### Finding the pressure that gives AlSbO4 (P3_121) a target minimum direct gap

This search looks for the pressure at which AlSbO4 (P3_121) reaches a minimum direct gap of 2.555 eV, within 0.020 eV. I ran the calculations with PBE in VASP 6.6.1. In this setup, runs are possible only at 0, 1.5, 3 and 6 GPa.

I began with a run at 3 GPa, which gave 2.610 eV. The value is above the target. To find the direction, I tried 0 GPa, which gave 2.681 eV. A straight line through the last two runs reaches the target at about 5.3 GPa. The nearest available setting is 6 GPa, which gave 2.525 eV. This search stops without a setting that meets the tolerance. The target of 2.555 eV falls between the results of the adjacent settings 3 GPa and 6 GPa, and neither is close enough. The best available is 6 GPa, which gave 2.525 eV. A linear estimate between them places the target at about 4.9 GPa.